Tuning the electron affinity of BN (Fmm2) by number of layers

Question: at which number of layers does the electron affinity of BN (Fmm2) reach 1.4 eV, within 0.1 eV? Calculations with LDA in VASP are used to answer it. Only the following settings can be checked: 1, 2, 3 and 4 layers.

Starting at 4 layers yields 2.4 eV. The first run used the setting at one end of the range, and its value came out too high. Only settings on one side remain, so 3 layers is next. It gives 2.3 eV. The last step went the right way but not far enough, so 1 layer, further on, is next. It gives 1.5 eV. That is within tolerance of the target, so the search stops here.